This section describes a search over 9 crystals of space group I-4. The target is a transverse speed of sound of 1.924 km/s, with a tolerance of 0.040 km/s, and each transverse speed of sound is computed with r2SCAN in VASP 6.6.1, one candidate at a time. Earlier calculations provide the volume per atom of every candidate, as summarized in the following table.

| candidate | volume per atom (Å³) |
|---|---|
| GaInHgTe4 | 34.13 |
| GeSnS4 | 26.48 |
| In2CdTe4 | 36.39 |
| MgHgPb2As4 | 29.66 |
| Ga2CuAgSe4 | 23.32 |
| BaSrAgSbO6 | 14.04 |
| In2CdS4 | 26.17 |
| CdCuAgSiSe4 | 23.97 |
| Be2SiGeP4 | 17.06 |

In crystals of space group I-4, as earlier results show, the transverse speed of sound mostly decreases as the volume per atom becomes larger. This served as our guide in the search.

First we calculate Be2SiGeP4 and obtain 4.997 km/s.

Since the value is too high, the next choice is GaInHgTe4, with a larger volume per atom of 34.13 Å³. Its result is 1.585 km/s.

The last result falls short, so we go to MgHgPb2As4, where the volume per atom is smaller (29.66 Å³). The calculation gives 1.759 km/s.

A straight-line estimate through the latest two results gives a volume per atom of about 25.42 Å³. Of the candidates not yet calculated, In2CdS4 lies nearest, at 26.17 Å³, and yields 1.947 km/s.

This crystal therefore meets the requirement, which completes the search after four runs.